This section looks for the strain along [001] under uniaxial stress at which Cs2LaYZn2Te6 (C2/m) has a mean nearest-neighbour distance of 2.9779 Å. A deviation of 0.0004 Å is allowed. The calculations use PBE in the unnamed code. We were limited to runs at -1, 0, +1 and +2 %.

The search begins at 0 %. Here the result is 2.9768 Å. So far the result is too low. Since stretching a crystal usually moves its atoms apart, the next setting should be +2 %. The run with +2 % gives 2.9814 Å. The runs at 0 % and +2 % enclose the target. The setting +1 % lies between them. There the result is 2.9789 Å. No setting meets the target of 2.9779 Å. It falls between the results for 0 % and +1 %, which are neighbours. Both results miss the tolerance. The best choice is +1 %, which gives 2.9789 Å. Linear interpolation puts the target at about +0.5 %.

The next table summarizes the runs. Each row is one run, in the order it was made.

```
strain (%)  mean nearest-neighbour distance (Å)
0                                        2.9768
2                                        2.9814
1                                        2.9789
```